Our task is to find the pressure that brings the Fermi velocity of Ir (fcc) to 8.44 ×10⁵ m/s, within 0.03 ×10⁵ m/s. Each trial is a calculation with r2SCAN, run in GPAW. Runs can only be made at 0, 5, 10 and 20 GPa.

The first run, at 5 GPa, gives 8.28 ×10⁵ m/s. That is too low. One run does not show which way to go, so a second run follows at 0 GPa. It gives 8.12 ×10⁵ m/s. Drawing a straight line through the last two results, we expect the target near 10.0 GPa. We run at 10 GPa, the closest setting available, and obtain 8.42 ×10⁵ m/s. This meets the target of 8.44 ×10⁵ m/s within the tolerance. The search took three runs.